## A search among films with (001) faces for a chosen ionisation energy

Among 12 films with (001) faces, I wanted to find one with an ionisation energy of 4.86 eV, allowing 0.10 eV. Rather than calculating all of them, I computed the ionisation energy with PBEsol in VASP 6.6.1 for one candidate after another.

Earlier calculations provide the band gap of every candidate, and I collect them here.

```
candidate,crystal structure,film,band gap (eV)
AlGaS3(001),C2/m,20.3 Å,1.2
LiGaO2(001),I4_1/amd,10.7 Å,1.5
ZrSeO(001),P2_13,11.6 Å,1.4
NaVO3(001),C2/c,5.5 Å,3.2
AlAs(001),Pa-3,13.9 Å,1.0
Hf3V2O10(001),–,"8 Å, V at the surface",0.7
MgS(001),rock salt,10.4 Å,2.9
Hf3TiO8(001),Immm,10.1 Å,1.5
SrWO4(001),I4_1/a,11.8 Å,4.4
NaSi2(001),P4_132,6.4 Å,0.2
KNaH2(001),–,"11 Å, Na at the surface",2.8
Ge(001),diamond,"7.1 Å, H-capped",1.4
```

In earlier results for films with (001) faces, the band gap and the ionisation energy have mostly risen together, a larger band gap going with a higher ionisation energy. I follow this trend in picking the next candidate.

1. For AlAs(001), the first candidate, I obtain 5.29 eV.
2. Since the value exceeds the target, the next candidate should have a smaller band gap. I chose Hf3V2O10(001) (0.7 eV) and obtained 4.83 eV.

That matches the target of 4.86 eV, and the search among the crystals is complete.